Candidates among crystals that contain lanthanum for a required density

A density of 7.9 g/cm³, within 0.2 g/cm³, was sought among 15 crystals that contain lanthanum by calculating one candidate at a time with PBEsol in VASP. For all candidates, the mean atomic mass is known in advance, as listed below.

| candidate | structure | mean atomic mass (u) |
|---|---|---|
| La2VPtO6 | P4/mmm | 62.0 |
| SrLa2Hf3O9 | P-3m1 | 69.7 |
| LaSF | P4/nmm | 63.3 |
| La2NbCrGe6 | P-3m1 | 85.9 |
| LaLu2AlO6 | R3 | 61.2 |
| LaYH2O4 | Pm | 36.7 |
| LaIn2PO6 | P-3m1 | 49.6 |
| Li5LaSi4 | P4/m | 28.6 |
| La2CdAu4Ge | R-3m | 156.3 |
| LaScB2Se6 | R-3 | 67.9 |
| LaScAg2O4 | P2/m | 58.0 |
| LaRuGe3 | I4mm | 91.6 |
| LiLaCdAs2 | Pmmm | 81.6 |
| Ba2LaAg5O6 | C2/m | 74.9 |
| La2FeO4 | I4/mmm | 56.8 |

The selection was guided by earlier results for crystals that contain lanthanum, in which a higher mean atomic mass is mostly accompanied by a higher density.

1. For LiLaCdAs2, the first candidate, the calculation gave 6.4 g/cm³.
2. As the value fell short of the target, LaRuGe3, whose mean atomic mass is higher at 91.6 u, was calculated next and gave 7.8 g/cm³.

The result matches the target of 7.9 g/cm³, and the search among the crystals was ended.